## Screening crystals of space group P-4m2 by band gap

Which of 12 crystals of space group P-4m2 has a band gap of 4.4 eV, within 0.1 eV? The band gap is calculated with r2SCAN in the unnamed code, one candidate at a time.

Already available is the mean atomic mass of every candidate, as shown below.

```
candidate      mean atomic mass (u)
HfTi3O8                          38
TiGe3O8                          33
Nb6CoRh                          90
Si2GeC                           35
Ga4P3N                           48
ZnSnP2                           62
Ca2CdSe2F2                       56
Ti2Al2NiCu2Pt                    66
HfGeO4                           53
HgPbTe2                         166
TaAlO4                           45
La2CdNiSb4                      117
```

Earlier results show a trend for crystals of space group P-4m2. Those whose mean atomic mass is higher mostly have a smaller band gap, and this guides the selection.

Candidate 1, HfTi3O8, yields 2.8 eV. Below target, so the search moves to TiGe3O8, with a lower mean atomic mass (33 u), and obtains 4.3 eV. This value matches the target of 4.4 eV within the tolerance, so the search ends with this crystal.